Here the task is to pick, out of 12 films with (010) faces, one whose ionisation energy is 7.1 eV, within 0.2 eV. Each candidate is run separately with PBE0@PBE in GPAW 26.7.0. The crystal structures had been relaxed with LDA before these calculations. For each candidate, the band gap is available from earlier calculations:

```
candidate	crystal structure	film	band gap (eV)
Li2TaNbN4(010)	C2/m	7.6 Å	2.4
MgZn2S3(010)	Cc	17.2 Å	4.6
Ta2O5(010)	Cmmm	6.5 Å	4.5
YTaO4(010)	P2/c	10.7 Å	6.9
SnSiO4(010)	Cmmm	6.4 Å	4.3
SrLiSb(010)	Pnma	7.1 Å	2.4
Al3Sb2As(010)	Imm2	19.0 Å	1.8
ZnCd2Te2S(010)	Imm2	8.6 Å	2.5
ZnCd2Te2Se(010)	Imm2	6.5 Å	2.7
Al3GaSbAs3(010)	Cm	4.1 Å	3.0
MgZn2SeS2(010)	–	12 Å, Se at the surface	4.1
Ga3AlAs4(010)	Cm	4.0 Å	3.2
```

For films with (010) faces, earlier results suggest that a larger band gap usually comes with a higher ionisation energy, so the choice follows that trend.

A first run on Al3Sb2As(010) yields 5.6 eV.

Since the result is below the target, I picked Ga3AlAs4(010), with a larger band gap of 3.2 eV, and got 6.3 eV.

A straight line through the last two results puts the target at a band gap of about 4.8 eV. Of those left, MgZn2S3(010) comes nearest (4.6 eV), and it gives 7.2 eV.

With that, the search is over, since this crystal meets the target within tolerance.